### A worked search: effective electron mass across crystals that contain indium

Which of 14 crystals that contain indium has an effective electron mass of 0.975 mₑ, to within 0.020 mₑ? We calculate the effective electron mass for one candidate at a time, using PBEsol in SIESTA. Earlier calculations give the band gap for every candidate, as shown here.

| candidate | band gap (eV) |
|---|---|
| BaLaInO4 (I4mm) | 2.94 |
| Ga2In2SiO8 (C2/m) | 1.54 |
| GaInN2 (R-3m) | 0.37 |
| ZnIn4CdSe8 (C2) | 0.85 |
| CsRbInAgF6 (F-43m) | 1.59 |
| GaIn2BiO6 (R3) | 1.63 |
| ScInN2 (Fd-3m) | 1.62 |
| Al2GaInN4 (I-4) | 2.21 |
| ScAl2InN4 (R-3m) | 1.41 |
| InB5N6 (P31m) | 4.45 |
| GaInO3 (R3) | 1.58 |
| In2Ge2O7 (Fd-3m) | 1.22 |
| Al2GaInO6 (R3) | 2.96 |
| Al4In4Sb5As3 (Pmm2) | 0.33 |

For crystals that contain indium, earlier results suggest that the effective electron mass is mostly larger where the band gap is larger. This is our guide in choosing the next candidate.

1. We start with GaInO3, whose effective electron mass comes out as 0.187 mₑ.
2. Too low. Following the rule of thumb, we move to a larger band gap and try InB5N6 (4.45 eV), which gives 0.975 mₑ.

This lies within the tolerance, so we have found our crystal after two runs.